## Adjustment of the bulk modulus of KI (rock salt) by share of I replaced by F

The question addressed here is what share of I replaced by F gives KI (rock salt) a bulk modulus of 33.9 GPa, within 1.0 GPa. It is answered by a sequence of PBEsol calculations in VASP. Calculations are available only at the following settings: 0, 25, 50, 75 and 100 %.

The first run, at 25 %, gives 13.3 GPa. This is below the target. Since a single run does not show which direction to take, a second run is made at 50 %. It gives 15.1 GPa.

The direction of the last step was correct, but its size was too small. Continuing in the same direction, the run at 75 % gives 18.9 GPa. The change went the right way but fell short of the target. The setting is therefore moved further, to 100 %, where the result is 33.8 GPa. This lies within the tolerance around the target of 33.9 GPa, and the search ends after four runs.